Screening crystals with the rock-salt structure for a target lattice parameter a

Which of 12 crystals with the rock-salt structure has a lattice parameter a of 5.5289 Å, to within 0.0600 Å? We calculate the lattice parameter a with HSE06 in VASP, one candidate at a time.

For every candidate the mean atomic mass is known beforehand, and we list it below.

| candidate | mean atomic mass (u) |
|---|---|
| PbTe | 167.4 |
| YO | 52.5 |
| GaP | 50.3 |
| PdTe | 117.0 |
| TlCl | 119.9 |
| SnSb | 120.2 |
| CdSe | 95.7 |
| YS | 60.5 |
| YSb | 105.3 |
| YTe | 108.3 |
| YSe | 83.9 |
| PbSe | 143.1 |

Among crystals with the rock-salt structure, a higher mean atomic mass has mostly gone together with a larger lattice parameter a in earlier results, and this guides our choice.

The search opens with PbTe. Its lattice parameter a is 6.5143 Å.

Since we are above the target, we choose a crystal with a lower mean atomic mass. YTe, at 108.3 u, gives 6.1303 Å.

The result is above the target. We therefore try YS, with a lower mean atomic mass of 60.5 u, and obtain 5.4974 Å.

This crystal meets the requirement, which completes the search.